Effect of biaxial strain in the (11-20) plane on the density of Si2Ge3Sn3 (P3m1)

The question is at which biaxial strain in the (11-20) plane the density of Si2Ge3Sn3 (P3m1) reaches 4.765 g/cm³, within 0.004 g/cm³. We answer it with SevenNet-0 calculations in SevenNet 0.13.0. Only the settings -1, -0.5, 0, +0.5 and +1 % can be used here, so any value in between has to be judged from these runs.

At 0 %, the result is 4.784 g/cm³. At this point the result is too high. It is known that stretching a crystal usually lowers its density. Following that, the next run uses +1 %, and the value there is 4.745 g/cm³.

A linear estimate from the last two runs puts the target near +0.49 %. We run at +0.5 %, the closest available setting, and get 4.764 g/cm³. This is acceptably close to the target of 4.765 g/cm³, so the search is complete.